Target: a density of 8.80 g/cm³ for Zr3HfN4 (C2/m), within 0.01 g/cm³, reached by adjusting the strain along [100] under uniaxial stress. Method: PET-MAD-S 1.6, in UPET. We can perform runs at -3, -2, -1 and 0 %, but at no other settings.

Run 1 is made at −3 %. It gives 8.88 g/cm³. Because stretching a crystal usually lowers its density, a result that is too high tells us which side to search next. The protocol takes −1 % and obtains 8.80 g/cm³. The deviation from the target is now within the tolerance. The search therefore ends after two runs.